### The band gap of crystals of space group R-3c that contain oxygen: a screening study

Which of 11 crystals of space group R-3c that contain oxygen has a band gap of 4.52 eV, within 0.20 eV? The band gap is calculated with HSE03 in VASP, one candidate at a time. The geometries used here had been relaxed with PBEsol. The candidates and their known mean atomic mass are as follows.

| candidate | mean atomic mass (u) |
|---|---|
| TiHgO3 | 59 |
| TaAgO3 | 67 |
| LiTaO3 | 47 |
| LiBiO3 | 53 |
| YAlO3 | 33 |
| Al2O3 | 20 |
| Ga2O3 | 37 |
| InBO3 | 35 |
| LiNbO3 | 30 |
| Sc2O3 | 28 |
| In2O3 | 56 |

Among crystals of space group R-3c that contain oxygen, those with a higher mean atomic mass have mostly had a smaller band gap in earlier results, and the search uses this as a guide. Candidate 1 is Al2O3, and the result is 7.70 eV. The value lies above the target, so LiTaO3, whose mean atomic mass is higher at 47 u, is calculated next. It gives 4.53 eV. This lies inside the tolerance, which identifies this crystal as the one sought.